The question here is at which strain along [100] under uniaxial stress the volume per atom of CaTiO3 (I4/mcm) reaches 11.29 Å³, within 0.01 Å³. We answer it with HSE06 calculations in VASP. The available settings are limited to 0, +0.8, +1.6 and +2.4 %.

Our first try is at 0 %, which gives 11.15 Å³. Our current value is too low, and stretching a crystal usually gives it more volume. The search therefore moves to +1.6 %, which gives 11.24 Å³. A linear estimate from the last two runs points to about +2.49 %. The nearest setting we can use is +2.4 %, and it gives 11.29 Å³. The result falls within the tolerance, so the search is finished after three runs.